Target: a density of states near the Fermi level of 0.31 states/eV per atom, within 0.05 states/eV per atom, among 9 elemental crystals. Candidates are computed one by one using rVV10 in VASP. From earlier calculations, the candidates have the following volumes per atom:

```
candidate,volume per atom (Å³)
Cu (fcc),12.18
Fe (fcc),10.73
Re (fcc),15.42
Pt (fcc),16.28
Au (fcc),18.67
Sn (diamond),37.43
W (bcc),16.53
Rh (fcc),14.46
Fe (bcc),11.45
```

Earlier results for elemental crystals show that those with a larger volume per atom mostly have a lower density of states near the Fermi level, which guides the choice.

We start with Pt, which gives 2.00 states/eV per atom.

Since the value is too high, we pick Sn with its larger volume per atom (37.43 Å³) and obtain 0.12 states/eV per atom.

Since the value is too low, we pick Au with its smaller volume per atom (18.67 Å³) and obtain 0.30 states/eV per atom.

This lies close enough to the target of 0.31 states/eV per atom, which makes this crystal the answer.